# CePtSi2 (Cmcm): matching a target volume per atom by varying the biaxial strain in the (100) plane

We searched for the biaxial strain in the (100) plane that gave CePtSi2 (Cmcm) a volume per atom of 18.795 Å³, within 0.020 Å³. The calculations used PBE in GPAW 26.7.0. Runs were possible only at -1, -0.5, 0, +0.5 and +1 %.

At -0.5 %, the first run gave 18.859 Å³. So far the result was too high. It is known that stretching a crystal usually gives it more volume. That pointed to -1 % as the next setting. The run gave 18.758 Å³. Results for the neighbouring settings -1 % and -0.5 % bracketed the target of 18.795 Å³. Neither was close enough. The best was -1 %, with 18.758 Å³. A straight line between the two results hit the target at about -0.82 %. No setting was found.